Search over biaxial strain in the (0001) plane for a target mean nearest-neighbour distance of Hf3P2S3 (P-62m)

Calculations with MACE-MPA-0 in MACE were used to find at which biaxial strain in the (0001) plane the mean nearest-neighbour distance of Hf3P2S3 (P-62m) came to 2.5581 Å, within 0.0010 Å. The settings open to the runs were limited to -0.5, 0, +0.5 and +1 %.

The first run, at 0 %, gave 2.5505 Å. The value so far was too low. Since stretching a crystal usually moves its atoms apart, the next run used +0.5 %, which gave 2.5585 Å. The result matched the target of 2.5581 Å within the tolerance, and no further runs were made. Between the runs, interpolation gave about +0.475 % as the setting for exactly 2.5581 Å.